Using PET-MAD-S 1.6 in UPET, we searched for the biaxial strain in the (0001) plane at which Zn2CdS3 (R3) has a strain normal to the plane of 0.87 %, within 0.20 %. Only -2, -1, +1 and +2 % are available as settings for the runs.

At −2 %, the result is 1.55 %. It is known that a crystal that is stretched in a plane usually gets thinner across it. The result so far was too high, so the next setting was +1 %. This gave −0.72 %. A straight line through the last two runs reaches the target at about −1.1 %. The nearest available setting is −1 %, which gives 0.79 %. At −1 %, the value of 0.79 % meets the target of 0.87 %.